## Worked example: searching crystals of space group C2 that contain oxygen for a given band gap

We are given 11 crystals of space group C2 that contain oxygen and need one with a band gap of 6.3 eV, to within 0.2 eV. Candidates are calculated one by one using HSE06@PBE in GPAW. These values were computed on structures relaxed beforehand with PBE.

The mean atomic mass of each candidate is already known and listed below.

| candidate | mean atomic mass (u) |
|---|---|
| Si4Ge3CO16 | 24.93 |
| Sn3Se2O4 | 64.23 |
| GeSnO4 | 42.56 |
| RbLiBi2O4 | 71.80 |
| RbNaBi2O4 | 73.80 |
| CaZrNb2O8 | 37.09 |
| AlGaN2O8 | 21.06 |
| Si2SnCO8 | 26.24 |
| BaSrAg4O4 | 72.04 |
| Zn2CdO3 | 48.53 |
| RbKBi2O4 | 75.82 |

For crystals of space group C2 that contain oxygen, a higher mean atomic mass mostly goes with a smaller band gap, as earlier results show. We use this to choose. For Zn2CdO3, the first candidate, the result is 1.7 eV. To bring the value up, the next candidate has a lower mean atomic mass: AlGaN2O8 (21.06 u). It returns 6.2 eV. Since this crystal meets the target, the search is complete after two runs.